# A search over the pressure for a target band gap of ZnGa6SiN8 (Pm)

The question is this. At which pressure does the band gap of ZnGa6SiN8 (Pm) reach 1.72 eV, within 0.02 eV? Calculations with PBEsol in VASP will answer it. Calculations are available only at the following settings: 0, 3, 6, 9 and 12 GPa.

The first setting is 0 GPa. It gives 1.64 eV. The value from the first run is too low. That run used the outermost setting, so nothing lies further in that direction. We therefore turn to 3 GPa, and obtain 1.73 eV. This lies within the tolerance of the target, so the search ends. By interpolation, the setting for exactly 1.72 eV is about 2.67 GPa.